### Finding the biaxial strain in the (100) plane that gives GaAl3As4 (Amm2) the strain normal to the plane we want

The question here is simple: which biaxial strain in the (100) plane gives GaAl3As4 (Amm2) a strain normal to the plane of 0.7 %, to within 0.1 %? We answer it step by step with PET-MAD-S 1.6 calculations in UPET. Only the following settings are available for the runs: -2.4, -1.2, +1.2 and +2.4 %.

Starting at -2.4 %, we obtain 1.5 %.

With the value currently too high, we can use the fact that a crystal that is stretched in a plane usually gets thinner across it. This points us to -1.2 %, which gives 0.7 %.

This is near enough to 0.7 %, so we stop after two runs.